The task is to find, among 12 crystals that contain germanium, a crystal with a band gap of 0.89 eV, to within 0.20 eV, calculating one candidate at a time with PW91 in SIESTA 5.4.2. Before any of this, the structures had been relaxed with a different method, PBE.

We already know the mean atomic mass of all the candidates:

| candidate | structure | mean atomic mass (u) |
|---|---|---|
| SiGeO4 | F-43m | 27 |
| Si3Ge3Sn2 | Cm | 67 |
| Zr2HfGe3O9 | P-3m1 | 48 |
| CdNi3Ge4Se8 | Pm | 76 |
| Si4Ge | R3m | 37 |
| Zn4SiGeSn2N8 | P1 | 44 |
| Pd2GeBi | Cm | 124 |
| ZrHfSiGeO8 | I-4 | 42 |
| Hf3GeO8 | Cmcm | 61 |
| Si2Ge3C3 | P3m1 | 39 |
| Ge2SnPb3C2 | P3m1 | 114 |
| GeO2 | P3_121 | 35 |

We lean on earlier results for crystals that contain germanium here, which show that those with a higher mean atomic mass mostly have a smaller band gap. First up is SiGeO4, which gives 3.99 eV. The value lies above the target. A crystal with a higher mean atomic mass should help, so Si3Ge3Sn2 (67 u) is next, giving 0.00 eV. Drawing a straight line through the last two points, the target should sit near a mean atomic mass of 58 u. The closest remaining candidate is Hf3GeO8, at 61 u, which gives 2.08 eV. We were aiming for 0.89 eV, and combining everything computed so far with the rule we searched by, the wanted crystal should have a mean atomic mass between 61 u and 67 u. The trouble is that no untried candidate lies in that range. Across three runs, the closest value was 0.00 eV, for Si3Ge3Sn2.